Matching a target maximum zone-centre phonon frequency without LO shift within a set of crystals that contain tin

Sought: which of 14 crystals that contain tin has a maximum zone-centre phonon frequency without LO shift of 473 cm⁻¹, within 30 cm⁻¹. The maximum zone-centre phonon frequency without LO shift is calculated with PBEsol in VASP, one candidate at a time. Known bulk modulus of the candidates, from previous calculations:

```
candidate           bulk modulus (GPa)
Si5Sn2C (Cmm2)                      87
Ba2ZrSnO6 (Fm-3m)                  158
Hf2GeSnO8 (Immm)                   215
Cs2SnI6 (Fm-3m)                     11
Ba3HfSn2O9 (P-3m1)                 160
YTiSn (P4/nmm)                      84
BaSnTe2 (R-3m)                      38
Si4SnC5 (R3m)                      198
MgCdSnS3 (P3m1)                     74
SrGaSnH (P3m1)                      44
Na2SnO3 (Cmcm)                      60
Sn3N4 (P6_3/m)                     114
Ca3SnSe (Pm-3m)                     38
Sr6SnO8 (Fm-3m)                     91
```

Earlier results for crystals that contain tin show that those with a higher bulk modulus mostly have a higher maximum zone-centre phonon frequency without LO shift. This was used to guide the choice.

The search starts with Ba3HfSn2O9, for which a maximum zone-centre phonon frequency without LO shift of 783 cm⁻¹ is obtained. Since the last value exceeds the target, a candidate with a lower bulk modulus is chosen. Sr6SnO8 (91 GPa) gives 484 cm⁻¹. This crystal meets the target. The search was completed in two runs.